Search among 9 crystals that contain lithium for a formation energy of -1.2340 eV/atom, tolerance 0.0700 eV/atom. Each candidate run separately with HSE06 in VASP 6.6.1.

Earlier calculations give the volume per atom of each candidate. They are listed below.

```json
[
  {"candidate": "LiTaO3", "structure": "R3c", "volume per atom (Å³)": 10.512},
  {"candidate": "KLiZnTe2", "structure": "I-4m2", "volume per atom (Å³)": 28.996},
  {"candidate": "RbLiS", "structure": "P4/nmm", "volume per atom (Å³)": 23.611},
  {"candidate": "Li3VO4", "structure": "I-42m", "volume per atom (Å³)": 10.552},
  {"candidate": "Li2HgSiSe4", "structure": "I-42m", "volume per atom (Å³)": 23.967},
  {"candidate": "Li4IN", "structure": "R-3m", "volume per atom (Å³)": 15.395},
  {"candidate": "Li6Br3N", "structure": "P-3m1", "volume per atom (Å³)": 16.174},
  {"candidate": "Li4BrN", "structure": "R-3m", "volume per atom (Å³)": 13.482},
  {"candidate": "LiGaHg2Te4", "structure": "I-4", "volume per atom (Å³)": 32.321}
]
```

Among crystals that contain lithium, earlier results link a larger volume per atom to a higher formation energy in most cases. The choice follows this.

Started with KLiZnTe2. Got -0.9884 eV/atom. The value is too high. With a smaller volume per atom of 23.967 Å³, Li2HgSiSe4 is next and gives -0.8397 eV/atom. Result for Li2HgSiSe4 went the wrong way. Volume per atom alone does not decide it. Continuing. Over target, so smaller volume per atom next. Candidate RbLiS, volume per atom 23.611 Å³. Result: -1.2790 eV/atom. RbLiS: -1.2790 eV/atom. On target. Finished.